Our goal is a Debye temperature of 214 K, within 20 K, and the candidates are 16 crystals with the rock-salt structure. Each is calculated separately with MACE-MPA-0 using MACE.

The mean atomic mass is already known for every candidate, and the table below lists it.

```
candidate  mean atomic mass (u)
GeS                        52.3
BaO                        76.7
LiI                        66.9
CeS                        86.1
EuSe                      115.5
AlSe                       53.0
LaO                        77.5
NiS                        45.4
InN                        64.4
NiH                        29.9
CaO                        28.0
EuTe                      139.8
PbS                       119.6
TiB                        29.3
CdO                        64.2
GeTe                      100.1
```

Since earlier results for crystals with the rock-salt structure show that a higher mean atomic mass mostly goes with a lower Debye temperature, the mean atomic mass of each candidate serves as a guide in choosing which one to try.

The first candidate is CaO, and its Debye temperature comes out as 652 K. That result is too high, so a crystal with a higher mean atomic mass comes next: PbS, whose mean atomic mass is 119.6 u. It gives 205 K. This is within the tolerance around the target of 214 K, so the crystal sought has been found.